# The strain along [100] under uniaxial stress that gives Nb6W (Fmmm) a chosen density

The question here is at which strain along [100] under uniaxial stress the density of Nb6W (Fmmm) reaches 10.19 g/cm³, within 0.01 g/cm³. It is answered with PBEsol calculations in VASP. Calculations for this entry are available only at -2.4, -1.2, 0, +1.2 and +2.4 %.

Starting at 0 %, the calculation gives 10.26 g/cm³. Given that stretching a crystal usually lowers its density, a result that is too high calls for a move toward +2.4 %. The run there gives 10.17 g/cm³.

As the target sits between the results at 0 % and +2.4 %, the next calculation uses +1.2 % from within that range, with the result 10.22 g/cm³. This search does not end in a match. The results for the neighbouring settings +1.2 % and +2.4 % lie on either side of the target of 10.19 g/cm³, each outside the tolerance. The nearer is +2.4 % at 10.17 g/cm³. By linear interpolation, the target corresponds to about +1.9 %.